## Selecting among crystals of space group Cm a crystal with a chosen bulk modulus

This section shows how to search a set of 13 crystals of space group Cm for a bulk modulus of 60 GPa, within 4 GPa. The bulk modulus of each candidate is calculated in turn with PET-OMat-S in UPET.

We start from earlier calculations, which provide the mean nearest-neighbour distance of each candidate. The following table summarizes them.

| candidate | mean nearest-neighbour distance (Å) |
|---|---|
| Cu6SeS5 | 2.2326 |
| NaLi3Ge8N12 | 1.8902 |
| Al3Ga2In3PN7 | 1.9924 |
| ScAl2Ga2InN6 | 1.9611 |
| MgMnTeSe | 2.7987 |
| Be6Te5Se | 2.3659 |
| Ga4Bi2AsP | 2.5167 |
| TaNb3VN5 | 2.1742 |
| Mg4In8SbAs3 | 2.8212 |
| HfIn2WO7 | 2.0014 |
| Zn4Be2Te2Se3S | 2.3745 |
| AlIn6Sb2As5 | 2.6548 |
| CoNi2PdSi8 | 2.3396 |

It helps to know a trend seen in earlier results for crystals of space group Cm: a larger mean nearest-neighbour distance usually comes with a lower bulk modulus. We rely on this trend when picking candidates.

The first candidate is Cu6SeS5, with a calculated bulk modulus of 78 GPa.

Because this is too high, the next run is for Be6Te5Se, a crystal with a larger mean nearest-neighbour distance (2.3659 Å). It yields 58 GPa.

With this result we have found the crystal we were looking for, and no further candidates need to be examined.